Among 14 crystals of two elements, we look for one whose transverse speed of sound equals 1.7 km/s to within 0.1 km/s. The transverse speed of sound is calculated with PBEsol in GPAW, one candidate after another.

The table below gives the mean nearest-neighbour distance of every candidate, taken from earlier calculations.

| candidate | structure | mean nearest-neighbour distance (Å) |
|---|---|---|
| Si2Sn | I-4m2 | 2.487 |
| SiSe2 | I-42d | 2.295 |
| Hg2Pd | P4/mmm | 2.775 |
| AlSb | wurtzite | 2.661 |
| CuAu3 | Cu3Au type | 2.826 |
| SrLi3 | Fm-3m | 3.373 |
| TiZn2 | cubic Laves | 2.626 |
| Al3Ag | Cu3Au type | 2.855 |
| SrHg | CsCl type | 3.405 |
| HfZn3 | Cu3Au type | 2.811 |
| YSn3 | Cu3Au type | 3.279 |
| Li2S | P6_3/mmc | 2.304 |
| GeC3 | P-4m2 | 1.717 |
| RuSe2 | Pnnm | 2.439 |

Within crystals of two elements, earlier results show that a lower transverse speed of sound is mostly found together with a larger mean nearest-neighbour distance, and we let this guide the choice.

Beginning with RuSe2, we find a transverse speed of sound of 3.3 km/s. This is too high, so a crystal with a larger mean nearest-neighbour distance is chosen next: Al3Ag, with a mean nearest-neighbour distance of 2.855 Å. It gives 2.2 km/s. Since the result is too high, SrLi3 comes next. Its mean nearest-neighbour distance of 3.373 Å is larger. The calculation gives 1.0 km/s. Since the value is too low, the search turns to a smaller mean nearest-neighbour distance, choosing YSn3 (3.279 Å). It gives 1.7 km/s. Since this is within the tolerance of the target, this crystal is the one we were looking for.